# Finding the biaxial strain in the (110) plane that gives RbKIBr (P4/mmm) a set density

The density of RbKIBr (P4/mmm) depends on the biaxial strain in the (110) plane. We look for the setting that gives 3.15 g/cm³, within 0.01 g/cm³. Each run uses PET-OMat-S+D3(BJ) in UPET 0.3.1. Only a fixed set of settings is available: -1.6, -0.8, 0, +0.8 and +1.6 %.

We start at 0 %. The result is 3.24 g/cm³.

Our current result is too high. Because stretching a crystal usually lowers its density, we choose +1.6 % next. That run gives 3.15 g/cm³. This lies within the tolerance of the target, so the search ends.